The target is a minimum direct gap of 1.782 eV for WS2 (P6_3/mmc), with a tolerance of 0.009 eV. We vary the strain along [11-20] under uniaxial stress and calculate each setting with r2SCAN in the unnamed code. We took the structures as relaxed with PBE+D3(BJ) and did not relax them again. We can run the calculation at 0, +1, +2 and +3 %, and at no other setting.

The first run, at 0 %, gives 1.959 eV. Because the first run already sat at the end of the range and came out too high, every remaining setting lies on one side of it. We therefore continued with +2 % and obtained 1.845 eV. A straight line through the last two runs reaches the target at about +3.1 %. The nearest available setting is +3 %, which gives 1.784 eV. This meets the target of 1.782 eV within the tolerance, so no further runs are needed.

The runs discussed above are listed in the table that follows, in the order they were performed.

```
strain (%)  minimum direct gap (eV)
0                             1.959
2                             1.845
3                             1.784
```